# Finding a target density for OsO2 (rutile) by varying the biaxial strain in the (001) plane

Here we search for the biaxial strain in the (001) plane that gives OsO2 (rutile) a density of 11.534 g/cm³, with a tolerance of 0.020 g/cm³, by running PBEsol calculations in the unnamed plane-wave code. Runs are available at 0, +1, +2 and +3 % and at no other settings.

To begin, we try 0 %. The result is 11.694 g/cm³.

Our current value is too high. Because stretching a crystal usually lowers its density, the next run uses +1 %, and the result is 11.542 g/cm³.

This result is close enough to the target, so the search stops after two runs.